Which pressure gives Al2GaP2N (P3m1) the band gap we want

We want the pressure at which Al2GaP2N (P3m1) has a band gap of 1.133 eV, give or take 0.005 eV. I used r2SCAN0 in VASP to find it. The crystal structures had been relaxed beforehand with PBE, a different method from the one used here. I can only run it at 0, 1.5, 3 and 4.5 GPa.

At 0 GPa, the first result is 1.095 eV. My first run sat at the very end of the available settings. Its value came out too low. So the search can only move in one direction. I ran 1.5 GPa next. The result is 1.133 eV. That is close enough to the target of 1.133 eV, and I stopped there.